The aim is to find the biaxial strain in the (001) plane at which the basal-plane product of resistivity and mean free path of LaC2 (I4/mmm) reaches 13.622 ×10⁻¹⁶ Ω m², within 0.060 ×10⁻¹⁶ Ω m². This is determined by calculations with PBEsol in the unnamed code. Runs can be performed at -1, 0, +1 and +2 %, and at no other setting.

The first run, at +1 %, gives 14.463 ×10⁻¹⁶ Ω m². This is above the target, and a single run does not show which way to go, so a second run is made at -1 %. It gives 13.645 ×10⁻¹⁶ Ω m². The deviation from the target is within the tolerance. The search therefore ends.